# How the pressure sets the effective electron mass of NaNO3 (R-3c)

Our target is an effective electron mass of 2.609 mₑ for NaNO3 (R-3c), within 0.020 mₑ, and the setting to vary is the pressure. Each run is an LDA calculation in CP2K 2026.2. The calculations can only be run at a fixed set of settings, however: 0, 2.5, 5 and 7.5 GPa.

The opening run is made at 5 GPa and returns 2.720 mₑ. That is too high, and a single run does not show which way to go, so a second is made at 2.5 GPa. It gives 2.615 mₑ. This falls within the tolerance of the target, and the search ends after two runs.